The question addressed here is which of 11 crystals that contain indium reaches a bulk modulus of 148.71 GPa, with a tolerance of 4.00 GPa. It is answered by calculating the bulk modulus with PET-OMat-S in UPET 0.3.1, candidate by candidate.

The table below shows the mean nearest-neighbour distance of each candidate, as obtained in earlier calculations.

| candidate | mean nearest-neighbour distance (Å) |
|---|---|
| ScTaInC (P-6m2) | 2.440 |
| GaIn2SbAs2 (Imm2) | 2.592 |
| In2CuAgSe2S2 (P-4) | 2.454 |
| AlIn3Co2Ni2 (I4mm) | 2.625 |
| AlIn4Sb2As3 (Cm) | 2.648 |
| AlGa4In3N8 (Pm) | 1.985 |
| Ga2InAsP2 (Imm2) | 2.436 |
| InAuTe2 (R3m) | 2.785 |
| AlGaIn3Sb5 (P1) | 2.750 |
| CaLaIn2 (I4/mmm) | 3.285 |
| In8As3N5 (Pm) | 2.283 |

In earlier results for crystals that contain indium, those with a larger mean nearest-neighbour distance have, for the most part, a lower bulk modulus. The selection of candidates takes this into account. For the first candidate, AlIn4Sb2As3, the calculation yields 45.40 GPa. With the value too low, AlGa4In3N8 is chosen next for its smaller mean nearest-neighbour distance of 1.985 Å. The calculation returns 146.81 GPa. This lies within the tolerance around the target of 148.71 GPa, so this crystal is the one sought. The search required two runs.